The task is to find the biaxial strain in the (001) plane at which CdSe (zinc blende) has a minimum direct gap of 0.52 eV, within 0.01 eV, using PBE+D3(BJ) calculations in Quantum ESPRESSO. The search is confined to 0, +0.8, +1.6 and +2.4 %, as these are the only settings at which runs can be made.

Starting at +1.6 %, the calculation gives 0.45 eV. Too low, then. To learn which way the value moves, a second calculation at 0 % follows, and it yields 0.54 eV. One result at 0 % is on one side of the target, one at +1.6 % on the other. A run at +0.8 % in between gives 0.49 eV. Here the search comes up empty. Results for the neighbouring settings 0 % and +0.8 % enclose the target of 0.52 eV, but both miss the tolerance. Closest is 0 %, at 0.54 eV, and a straight line between the two results meets the target near +0.32 %.